We are looking among 9 crystals that contain tin for one with a transverse speed of sound of 2.882 km/s, give or take 0.040 km/s. Each candidate is calculated separately with PW91 in SIESTA.

For all candidates the mean atomic mass is known in advance:

| candidate | structure | mean atomic mass (u) |
|---|---|---|
| SiSn | wurtzite | 73 |
| Ba2SnPbO6 | P4/mmm | 70 |
| Sr2NbSnO6 | P4/mmm | 48 |
| CuAg5Sn2 | Pmm2 | 105 |
| SnO | rock salt | 67 |
| SiSn | P3m1 | 73 |
| MgSnN2 | R3m | 43 |
| SnSe | rock salt | 99 |
| SiSn | zinc blende | 73 |

For crystals that contain tin, earlier results point to a pattern: when the mean atomic mass is higher, the transverse speed of sound is mostly lower. We choose candidates with that in mind.

The first candidate is MgSnN2, and its transverse speed of sound comes out as 3.314 km/s.

Too high. We move to a higher mean atomic mass and take Sr2NbSnO6, with 48 u, which gives 3.601 km/s.

Sr2NbSnO6 went the wrong way despite its mean atomic mass. So mean atomic mass alone does not decide it, and the search goes on. Since that is too high, we choose Ba2SnPbO6, with a higher mean atomic mass of 70 u, and obtain 3.174 km/s.

That is too high, so the next pick has a higher mean atomic mass: SiSn (wurtzite), at 73 u. It gives 2.902 km/s.

This is the crystal we were after, found after four runs.